Looking for a crystal with a chosen minimum direct gap among crystals of space group C2/c

I tried to identify which of 10 crystals of space group C2/c has a minimum direct gap matching 2.219 eV within 0.090 eV. For this I ran LDA calculations in VASP, one candidate at a time. All structures were taken from an earlier relaxation with PBEsol.

I started from the known mean atomic mass of the candidates, listed below.

| candidate | mean atomic mass (u) |
|---|---|
| TaAlO4 | 45.3 |
| SbO2 | 51.3 |
| Sc2AlN3 | 26.5 |
| NaVO3 | 24.4 |
| Ca2VN3 | 28.9 |
| ScTaO4 | 48.3 |
| LuTaO4 | 70.0 |
| Ge2SnO6 | 40.0 |
| YTaO4 | 55.6 |
| LaTaO4 | 64.0 |

My choice was guided by a trend in earlier results for crystals of space group C2/c: those with a higher mean atomic mass mostly also have a larger minimum direct gap.

For LuTaO4, the first candidate, I got a minimum direct gap of 4.075 eV. To bring the result down, I went to TaAlO4, which has a lower mean atomic mass (45.3 u). Its result was 3.269 eV. This was too high, so I chose a crystal with a lower mean atomic mass next: Ca2VN3, whose mean atomic mass is 28.9 u. It gave 1.778 eV. Since the result was below the target, I moved to a higher mean atomic mass and tried Ge2SnO6 (40.0 u), which gave 2.275 eV. So this is the crystal I was searching for, and I stopped at this point.